### Selecting among crystals that contain molybdenum by Fermi velocity

Among 12 crystals that contain molybdenum, we seek one with a Fermi velocity of 7.8 ×10⁵ m/s, allowing a deviation of 0.2 ×10⁵ m/s. Each candidate is calculated separately with rSCAN, using VASP 6.6.1. Structural relaxation was done in a separate, earlier step with PBEsol, and the values here were computed on the resulting structures. Each candidate's mean atomic mass was already known, and these values are collected below.

| candidate | mean atomic mass (u) |
|---|---|
| WMoN2 (P-3m1) | 77.0 |
| AgMo (Cmmm) | 101.9 |
| TaMoC2 (R-3m) | 75.2 |
| CrMoN2 (P-6m2) | 44.0 |
| ZrMoN2 (P-6m2) | 53.8 |
| CrMoN2 (Pmm2) | 44.0 |
| Al2Mo (CdI2 type) | 50.0 |
| W2Mo (CdI2 type) | 154.5 |
| Ta2Mo (CdI2 type) | 152.6 |
| TaW2Mo (P2/m) | 161.1 |
| TiMoSi2 (Pmm2) | 50.0 |
| HfMoCN (P3m1) | 75.1 |

The choice of candidates followed a trend seen in earlier results for crystals that contain molybdenum, where a higher mean atomic mass mostly comes with a higher Fermi velocity.

The search begins with CrMoN2 (Pmm2), and the calculation gives 3.4 ×10⁵ m/s. The result is too low. A crystal with a higher mean atomic mass is chosen next, namely Ta2Mo, with 152.6 u, and the calculation gives 4.7 ×10⁵ m/s. The value falls short, so TaW2Mo is calculated next, as its mean atomic mass of 161.1 u is higher. This gives 7.8 ×10⁵ m/s. This crystal is the one that was looked for, and the search stopped here.